### Finding a crystal with a given formation energy among crystals that contain nickel

Among 13 crystals that contain nickel, which one has a formation energy of −1.281 eV/atom, within 0.050 eV/atom? Calculations with PBEsol in the unnamed code check one candidate at a time. Each candidate has a known mean nearest-neighbour distance from earlier calculations. See the table.

| candidate | mean nearest-neighbour distance (Å) |
|---|---|
| Al4Ni3Pt (Cmmm) | 2.50 |
| Ni2GeO4F2 (Pnma) | 1.82 |
| AlNi4Ge3 (Im-3m) | 2.51 |
| AlNi2W (Heusler) | 2.53 |
| Ni4Pd3Si (Pm) | 2.41 |
| Fe3Co10Ni (P3m1) | 2.44 |
| Fe7Ni3Rh4 (Pm) | 2.50 |
| Al5NiCu2Ag2 (Cm) | 2.46 |
| Ni2PdPtSi4 (Pm) | 2.33 |
| InNi2Cu (P4/mmm) | 2.60 |
| NiCu2Ag (P2) | 2.58 |
| Zr3TiNi4Ge4 (P-43m) | 2.48 |
| TiNi4SnO8 (F-43m) | 1.95 |

Among crystals that contain nickel, earlier results link mean nearest-neighbour distance and formation energy. A larger mean nearest-neighbour distance mostly means a higher formation energy. We pick candidates on that basis.

The calculation for AlNi2W comes first. It gives a formation energy of −0.164 eV/atom.

Too high. Next is Ni2GeO4F2, whose mean nearest-neighbour distance is smaller (1.82 Å). The result is −1.315 eV/atom.

This crystal matches the target. The search ends.